**Finding the pressure at which Li2LaIn (Heusler) reaches a given volume per atom**

The volume per atom of Li2LaIn (Heusler) depends on the pressure. We seek the setting that gives 22.325 Å³, within 0.050 Å³, using calculations with PBE in SIESTA 5.4.2. The admissible settings for a run are 0, 0.5, 1 and 2 GPa. No other values can be treated.

A first calculation at 0 GPa gives a value of 22.867 Å³. Because pressure lowers the volume per atom, a result that is too high tells us on which side of the current setting to look. The next run uses 0.5 GPa and yields 22.597 Å³. From a linear estimate based on the last two runs, the target should be reached at about 1.00 GPa. The run at 1 GPa, the nearest possible setting, gives 22.311 Å³. The result therefore meets the target within the tolerance. In total, three runs were needed.